Here is the question. Which of these 12 crystals that contain tellurium has an effective electron mass of 0.208 mₑ, within 0.010 mₑ? We calculate the effective electron mass one candidate at a time, with PBE in VASP 6.6.1.

We start from what earlier calculations give us. That is the band gap of every candidate, listed below.

```
candidate    structure  band gap (eV)
SrMgTeSe           R3m           1.76
Zn3CdTe2S2       P-4m2           0.78
Mg6CdTe5Se2        R3m           1.31
Mg5CdTe5Se        P31m           1.97
Mg4Te2SeS         Imm2           0.94
Ba2Sr2TeSe3     P4/mmm           1.96
Zn3CdTeSe2S       Cmm2           0.79
Mg4Te2SeS          R3m           1.55
NaLiTe          P4/nmm           2.25
AlGaCu2Te4         I-4           0.52
Zn3Te2Se        Cmc2_1           0.95
Si2TeO3             C2           2.75
```

For crystals that contain tellurium, a larger band gap mostly goes with a larger effective electron mass. That is what earlier results show. So it guides which candidate we pick. The first candidate is Zn3CdTeSe2S. Its effective electron mass comes out at 0.087 mₑ. We fell short. So we pick Mg6CdTe5Se2, which has a larger band gap of 1.31 eV. The result is 0.170 mₑ. Use the last two results for a linear estimate. It gives a band gap near 1.55 eV. The best match left is Mg4Te2SeS (R3m), at 1.55 eV, which gives 0.210 mₑ. This meets 0.208 mₑ within the tolerance. So the search has found its crystal.